I want to know at which pressure the lattice parameter b of CoGe2 (Cmce) comes to 5.521 Å, within 0.004 Å. To find out, I run LDA calculations in CP2K 2026.2. The settings at which I am able to carry out runs are 0, 2, 4 and 8 GPa.

The first run, at 8 GPa, gives 5.457 Å. My result is too low at this point. Since pressure usually shortens the lattice parameters, the next setting should be 2 GPa. It gives 5.519 Å. That is close enough to the target of 5.521 Å, and I stop after two runs.